To find the share of Ti replaced by Zr that gives MgTi2O5 (Cmcm) a lattice parameter a of 3.786 Å (within 0.020 Å), I ran SevenNet 0.13.0 with SevenNet-0+D3(BJ) at several settings. The calculations can only be done at 0, 25, 50, 75 and 100 %, so those are the values to pick from.

The first run, at 0 %, gave 3.737 Å. Since the first setting sits at the edge of the range and fell short, only one direction is open. I ran 25 % next. The result is 3.817 Å. Between 0 % and 25 % there is no other setting. The target of 3.786 Å is between their results, yet neither is within the tolerance. So I stop here. The closest is 25 %, at 3.817 Å. Interpolating gives about 15 %.